# Search over biaxial strain in the (001) plane for a chosen minimum direct gap of BaAg2SnS4 (I222)

Target for BaAg2SnS4 (I222): a minimum direct gap of 2.042 eV, within 0.004 eV. I vary the biaxial strain in the (001) plane and calculate each setting with GLLB-SC in GPAW. The structures were relaxed beforehand with r2SCAN, not with the method used here. I can only run the calculations at -0.5, 0, +0.5 and +1 %.

Run 1, at 0 %, gives 2.015 eV.

The value is below the target, but one point is not enough to know which way to go. At +0.5 % I get 2.043 eV. That is within the tolerance, so I stop here after two runs.